Finding the strain along [1-100] under uniaxial stress that gives HgCdSe2 (P3m1) a target mean nearest-neighbour distance

The aim is to find the strain along [1-100] under uniaxial stress that brings the mean nearest-neighbour distance of HgCdSe2 (P3m1) to 2.7012 Å, with a tolerance of 0.0008 Å. Runs were done with PBE in VASP. Calculations can be carried out at -2.4, -1.2, 0, +1.2 and +2.4 % only.

A first calculation was made at -2.4 %, giving 2.6856 Å.

The value so far is too low. Since stretching a crystal usually moves its atoms apart, the next run uses 0 %, which gives 2.6977 Å.

A straight line through the last two runs reaches the target at about +0.7 %. The nearest available setting is +1.2 %, which gives 2.6995 Å.

A linear estimate from the last two runs puts the target at about +2.3 %. The closest setting available, +2.4 %, was used and gives 2.7017 Å.

The target of 2.7012 Å is thus met within tolerance, and the search stops here.